# Finding a crystal with a given band gap among crystals that contain indium

A crystal with a band gap of 1.62 eV, within 0.07 eV, was sought among 11 crystals that contain indium. The band gap was calculated for one candidate after another with SCAN in VASP.

The mean nearest-neighbour distance of each candidate is known from earlier calculations and is listed below.

```
candidate,structure,mean nearest-neighbour distance (Å)
ZrInNi2,Heusler,2.702
AlInBi2,P-4m2,2.805
AlInP2,R3m,2.406
AlGaInAs3,P3m1,2.477
InCuSn,P4mm,2.879
InTe,rock salt,3.108
GaIn3N4,P3m1,2.074
GaIn3P4,P-43m,2.454
AlInAs2,R3m,2.496
InF3,ReO3 type,2.067
AlIn,CsCl type,3.017
```

For crystals that contain indium, a larger mean nearest-neighbour distance has been found in earlier results to go mostly with a smaller band gap. The choice was guided by this.

The search was started with InF3, which gave 4.80 eV.

To bring the result down, AlInBi2 was taken next, as its mean nearest-neighbour distance of 2.805 Å is larger. It gave 0.00 eV.

A linear estimate from the last two results places the target at a mean nearest-neighbour distance of about 2.556 Å. The nearest remaining candidate is AlInAs2, at 2.496 Å, which gave 0.94 eV.

To bring the result up, GaIn3P4 was taken next, as its mean nearest-neighbour distance of 2.454 Å is smaller. It gave 1.13 eV.

Too low, so the search moved to a smaller mean nearest-neighbour distance, choosing AlInP2 at 2.406 Å. It gave 1.65 eV.

The tolerance is met, so this is the crystal that was being looked for.